At which thickness of a film with (11-20) faces does the band gap of AgBr (wurtzite) come to 2.1 eV, within 0.1 eV? Calculations with r2SCAN in VASP answer this. The crystal structures were relaxed beforehand with PBEsol, a different method from the one used for these values. You may choose from 4.4, 8.7, 13.1 and 17.4 Å, and no other settings are possible.

Starting at 4.4 Å, the result is 2.5 eV.

Since the starting setting was an extreme one and its result came out too high, the search can only move in one direction. Trying 8.7 Å gives 2.1 eV.

The target of 2.1 eV is now met within the tolerance, and the search is complete.